Which biaxial strain in the (001) plane puts the in-plane stress of SnSiO4 (Pc) at -1.4 GPa, allowing 0.2 GPa either way? Runs with TPSS in VASP provide the answer. The calculations could be run only at -2, -1, +1 and +2 %.

A first run at -1 % returns -0.8 GPa. A known effect guides the next step: more stretching needs more tensile stress. The value so far is too high. So the search moves to -2 %. That run gives -1.5 GPa.

That is within the tolerance, so the search ends here. Interpolation between the runs suggests that -1.86 % would give exactly -1.4 GPa.